Using UPET and PET-OMAD-S, the bulk modulus of 14 crystals that contain phosphorus is calculated candidate by candidate until one reaches 97 GPa within 7 GPa. Before starting, we collect the mean nearest-neighbour distance of each candidate from earlier calculations in a table.

```
candidate     structure  mean nearest-neighbour distance (Å)
NbVPC               R3m                                 2.19
Al2GaIn2As4P         Cm                                 2.46
Sc2Cd2P2C         P-6m2                                 2.38
CsSnP            P6_3mc                                 2.90
In3SbP2            P3m1                                 2.59
Na2LiInP2         P-4m2                                 2.71
ZnBeGeSnP4          I-4                                 2.25
Mg2Be4PN3            Cm                                 1.86
B3PC6N2              P1                                 1.59
TaAsP            P4/mmm                                 2.67
Sc5GaP6          P4/mmm                                 2.61
Al2GaSb2P            Cm                                 2.46
KCuP           P6_3/mmc                                 2.62
La2PN              R-3m                                 2.75
```

For crystals that contain phosphorus, a larger mean nearest-neighbour distance mostly goes with a lower bulk modulus, as earlier results show. We use this to choose.

The first candidate is In3SbP2, whose bulk modulus comes out as 54 GPa.

As the value falls short of the target, the next candidate should have a smaller mean nearest-neighbour distance. This is Sc2Cd2P2C, at 2.38 Å, which gives 92 GPa.

Here we have found the crystal in question, and no further run is needed.